Selecting from crystals that contain germanium by formation energy

The task: find one of 11 crystals that contain germanium whose formation energy is -0.1776 eV/atom, within 0.0300 eV/atom. We calculate candidates one by one with PBEsol in VASP 6.6.1. Earlier calculations give the volume per atom of each candidate. The table lists them.

| candidate | structure | volume per atom (Å³) |
|---|---|---|
| VGe2B | P3m1 | 14.72 |
| GePb5C2 | R3m | 24.79 |
| Ta2W2Si7Ge | Imm2 | 14.06 |
| GeSb2Te2S2 | Imm2 | 27.27 |
| Ge2SnSeS2 | Imm2 | 21.56 |
| Ni5PtSi4Ge2 | Pm | 12.37 |
| ScGe2SbTe2 | P4mm | 23.12 |
| Zr2Si3Ge | C2 | 16.56 |
| V2GeTe4 | I-4m2 | 24.94 |
| Ge5Pb3 | C222 | 23.36 |
| Ge3SnSe3S5 | Cm | 21.32 |

Earlier data on crystals that contain germanium show a trend. Those with a larger volume per atom mostly also have a higher formation energy. We let this trend guide the search.

The search begins with GePb5C2, at a formation energy of 0.8124 eV/atom. We need a lower value, so we move to a smaller volume per atom. Ni5PtSi4Ge2 has 12.37 Å³ and gives -0.4505 eV/atom. The linear estimate gives a volume per atom of about 15.05 Å³. Of the crystals left, VGe2B lies nearest, at 14.72 Å³. We get 0.3090 eV/atom. We draw a straight line through the last two points. It predicts the target near a volume per atom of 13.21 Å³. The closest remaining candidate is Ta2W2Si7Ge (14.06 Å³). Its result is -0.4301 eV/atom. The search ends here without a match. The results so far and the search rule place the wanted volume per atom between 14.06 Å³ and 14.72 Å³. No untried candidate falls in that range. The closest result is that of Ta2W2Si7Ge, with -0.4301 eV/atom.